## Selecting from crystals of two elements by density

Among 13 crystals of two elements, which has a density of 8.6 g/cm³, within 0.4 g/cm³? To find out, we calculated the density of one candidate at a time with PBEsol in GPAW 26.7.0. The following table gives the known mean atomic mass of each candidate.

\begin{tabular}{lr}
\hline
candidate & mean atomic mass (u) \\
\hline
Cu3Se2 (P4mm) & 70 \\
PtRu2 (P-3m1) & 132 \\
Ca2Sb (I4/mmm) & 67 \\
CoP (rock salt) & 45 \\
VH (rock salt) & 26 \\
Si3Ge5 (P3m1) & 56 \\
CO2 (P2\_13) & 15 \\
NiMo (WC type) & 77 \\
Mo2Si (I4/mcm) & 73 \\
Pt2Si3 (P-3m1) & 95 \\
RhRu (Cmmm) & 102 \\
SiPb (P3m1) & 118 \\
GeO2 (Fd-3m) & 35 \\
\hline
\end{tabular}

In earlier results for crystals of two elements, the mean atomic mass and the density mostly rise together, so that a higher mean atomic mass goes with a higher density. We use this to pick candidates.

1. The search begins with NiMo. Its density is 9.9 g/cm³.
2. The value lies above the target. A crystal with a lower mean atomic mass is therefore next: Ca2Sb, whose mean atomic mass is 67 u. It gives 3.7 g/cm³.
3. The linear estimate based on the last two results is a mean atomic mass of about 75 u. We therefore calculated Mo2Si, whose mean atomic mass of 73 u is the closest among those left, and obtained 8.5 g/cm³.

That matches the target of 8.6 g/cm³, so this is the crystal sought, found after three runs.